Using r2SCAN in VASP 6.6.1, we calculate the density of states near the Fermi level of 12 crystals that contain lead one by one until a value of 0.679 states/eV per atom, within 0.020 states/eV per atom, is found. Prior to these calculations, the structures were relaxed with PBE.

Below, each candidate is listed with its known mean atomic mass.

\begin{tabular}{lrr}
\hline
candidate & structure & mean atomic mass (u) \\
\hline
TiRuPb2O6 & Pmm2 & 66 \\
TiMnPb2O6 & P4/mmm & 61 \\
CaPbP & P-6m2 & 93 \\
CuPbP2 & I-42d & 83 \\
TiSnPbC & P3m1 & 96 \\
GePb3C2 & P3m1 & 120 \\
FePb & P2\_13 & 132 \\
ZnPd4Pb & P-6m2 & 116 \\
GePbAsN & P3m1 & 92 \\
HfNbPb2O6 & P4/mmm & 78 \\
Li2MgGe2Pb & R3m & 65 \\
ZnPbS2 & P4/mmm & 84 \\
\hline
\end{tabular}

Among crystals that contain lead, a higher mean atomic mass mostly goes with a higher density of states near the Fermi level, according to earlier results. The search uses this trend.

The first candidate is TiMnPb2O6, with a calculated density of states near the Fermi level of 0.138 states/eV per atom. Being below the target, the result calls for a higher mean atomic mass. The next candidate, FePb at 132 u, gives 0.689 states/eV per atom. This crystal meets the target, and no further candidates are examined.